Target in-plane stress of PbF2 (fluorite): scan over biaxial strain in the (110) plane

We searched for the biaxial strain in the (110) plane that brought the in-plane stress of PbF2 (fluorite) to 1.3 GPa, within 0.2 GPa, using MACE-MPA-0 calculations in MACE. The available settings were -1.6, -0.8, +0.8 and +1.6 %, and no runs were made at other values.

The first run, at −0.8 %, gave −0.8 GPa. So far the value had been too low. It is established that more stretching needs more tensile stress, so +1.6 % was chosen for the next run, and it gave 1.4 GPa. This was within the tolerance, and the search ended there.